We search 9 crystals with the rock-salt structure for a bulk modulus of 81.7 GPa within 3.0 GPa. The bulk modulus of each candidate is calculated separately with PBE+D3(BJ) in CP2K.

We list the mean nearest-neighbour distance of the candidates in the table below. The values are taken from earlier calculations.

| candidate | mean nearest-neighbour distance (Å) |
|---|---|
| CdSe | 2.8345 |
| InAs | 2.8406 |
| SnAs | 2.8790 |
| CdO | 2.3742 |
| BiSb | 3.1681 |
| LuS | 2.6585 |
| AlAs | 2.6217 |
| InTe | 3.1030 |
| ZnO | 2.1536 |

Earlier results for crystals with the rock-salt structure show that those with a larger mean nearest-neighbour distance mostly have a lower bulk modulus. This guides the choice among the candidates.

The first candidate is InTe, with a bulk modulus of 47.1 GPa. Too low a result calls for a smaller mean nearest-neighbour distance. The candidate CdSe, at 2.8345 Å, gives 69.2 GPa. A linear estimate from the last two results places the target near a mean nearest-neighbour distance of 2.6826 Å. The closest remaining candidate is LuS, at 2.6585 Å, which gives 113.3 GPa. The search ended without a match after three runs. Based on the results so far and the search rule, the sought crystal should have a mean nearest-neighbour distance between 2.6585 Å and 2.8345 Å. None of the untried candidates falls in this range. The closest result was that of CdSe, with 69.2 GPa.